# Tuning the density of In3SbP2 (P3m1) by biaxial strain in the (0001) plane

This page records a search for the biaxial strain in the (0001) plane that brings the density of In3SbP2 (P3m1) to 5.11 g/cm³ (tolerance 0.01 g/cm³), using LDA as implemented in SIESTA. Only the following settings can be computed: -2, -1, 0, +1 and +2 %.

A first calculation at 0 % gives a value of 5.25 g/cm³.

The result up to this point is too high. Given that stretching a crystal usually lowers its density, the setting +2 % is taken next, and it gives 5.11 g/cm³.

This value meets the target within the tolerance, and the search is therefore complete.